### Search among crystals of space group P-6m2 that contain nitrogen for a given effective electron mass

Goal: an effective electron mass of 0.218 mₑ, within 0.005 mₑ, among 8 crystals of space group P-6m2 that contain nitrogen. One candidate per run, calculated with PBE+D3(BJ) in VASP 6.6.1.

From earlier calculations, the candidates have the following values of minimum direct gap:

```
candidate	minimum direct gap (eV)
AlGaB2N4	2.25
InBAsN	0.70
B6PN5	0.48
CaInH2N	0.61
Al6PN5	1.43
B4AsN3	0.40
AlGa2N3	1.80
Al2PN	0.61
```

Within crystals of space group P-6m2 that contain nitrogen, candidates with a larger minimum direct gap have mostly shown a larger effective electron mass in earlier results, which directs the selection.

CaInH2N comes first and gives 0.109 mₑ.

Next, with a larger minimum direct gap: InBAsN (0.70 eV), giving 0.187 mₑ.

To raise the result, AlGa2N3 is tried, with a larger minimum direct gap of 1.80 eV. It gives 0.217 mₑ.

This crystal is the one sought, and the search ends.